## Finding the biaxial strain in the (0001) plane that sets the mean nearest-neighbour distance of SiC3 (R3m)

Target: a mean nearest-neighbour distance of 1.650 Å ± 0.001 Å for SiC3 (R3m). Setting varied: biaxial strain in the (0001) plane. Method: GFN1-xTB in tblite. Runs are available only at -0.75, 0, +0.75 and +1.5 %.

A first calculation at 0 % yields 1.654 Å. The current value is too high, and stretching a crystal usually moves its atoms apart. This points to -0.75 % as the next setting. It gives 1.650 Å. The value falls inside the tolerance, and the search ends here.